Mean nearest-neighbour distance of GeSn5 (P3m1) as a function of strain along [0001] under uniaxial stress

For GeSn5 (P3m1), the question is which strain along [0001] under uniaxial stress gives a mean nearest-neighbour distance of 2.7344 Å within 0.0010 Å. Each run is a PET-OMAD-S calculation in UPET 0.3.1. Calculations are available only at -4.5, -3, -1.5 and 0 %.

The first run, at 0 %, gives 2.7369 Å. The value so far is too high. Since stretching a crystal usually moves its atoms apart, the next run uses −3 %, which gives 2.7234 Å. With the target between the values at −3 % and 0 %, −1.5 % is tried next and gives 2.7298 Å. Settings −1.5 % and 0 % are adjacent and their results enclose the target of 2.7344 Å. Neither lies within the tolerance, so the search ends without a match. The nearest result is 2.7369 Å, from 0 %. Interpolating linearly gives about −0.5 %.